Locating, among crystals that contain lithium, a crystal of given effective hole mass

Among 13 crystals that contain lithium, I looked for one with an effective hole mass of 1.45 mₑ within 0.09 mₑ, calculating the effective hole mass with PBE in CP2K for one candidate at a time. From earlier calculations, I compiled the band gap of all candidates, as listed below.

```
candidate	structure	band gap (eV)
Li2Zn2AsP	P-4m2	0.92
Li2ScBiS4	C2/m	1.59
NaLiS2	P6_3/mmc	0.87
Li9Bi2Sb	Immm	0.33
CsLiTa2O6	R3m	3.11
LiS	P6_3/mmc	0.99
NaLi7HfO6	P1	4.66
LiTaGeO5	Pnma	3.85
NaLiCo2O4	R-3m	0.96
Li4AgBr5	R-3m	2.87
LiY3Te2S3	P-62m	1.45
Li5BrCl4	R-3m	4.96
Li2AlInSe4	I-4	2.05
```

Within crystals that contain lithium, earlier calculations show that the effective hole mass mostly rises together with the band gap, such that a larger band gap means a larger effective hole mass. The search followed this trend.

1. The first candidate was Li2ScBiS4, for which I obtained an effective hole mass of 0.69 mₑ.
2. The result lies below the target, which calls for a larger band gap. I took Li4AgBr5, at 2.87 eV, and its calculation gave 1.46 mₑ.

This matches the target of 1.45 mₑ within the tolerance, so the search ended here after two runs.